The aim of this part of the work was to locate the strain along [11-20] under uniaxial stress for which the band gap of Ba2SrTi3O9 (P-3m1) equals 1.67 eV within a tolerance of 0.01 eV. The calculations were carried out with PBE in VASP. Since runs are possible only at -3, -2, -1 and 0 %, the answer is restricted to these values.

We began at 0 %, where the calculation yields 1.73 eV. With the first run at the edge of the range giving too high a value, the search could continue in one direction only, and the run at −1 % then gave 1.71 eV. A straight line through the last two results reaches the target at about −3.0 %. The nearest available setting is −3 %, which gives 1.64 eV. The straight line defined by the last two results crosses the target at approximately −2.1 %, so the next run was made at −2 %, the nearest available setting. It yields 1.67 eV. The calculation at −2 % gives 1.67 eV, which satisfies the target of 1.67 eV. In total, four runs were needed.